The aim is to find the pressure at which GaSb (zinc blende) has a lattice parameter a of 6.1148 Å, to within 0.0040 Å. Calculations were carried out with r2SCAN+SOC in VASP. The available settings are limited to 0, 0.5, 1 and 2 GPa.

At 0 GPa, the initial calculation yields 6.1357 Å. So far the value is too high. It is known that pressure usually shortens the lattice parameters. The search therefore continues with 0.5 GPa, and the result is 6.1167 Å. This result is close enough to the target, within the stated tolerance, and the search ends at this point.